The task is to find the biaxial strain in the (001) plane that brings the mean nearest-neighbour distance of Zr4HfO10 (I4/mmm) to 2.1938 Å, within 0.0010 Å. Each run is a calculation with SevenNet-l3i5+D3(BJ) in SevenNet 0.13.0. The calculations are limited to the settings -2.25, -1.5, -0.75 and 0 %.

A first calculation at -0.75 % yields 2.2009 Å.

We have a value that is too high. It is known that stretching a crystal usually moves its atoms apart. That points the search toward -1.5 %. With -1.5 % we obtain 2.1934 Å. This is within the tolerance. The search ends here.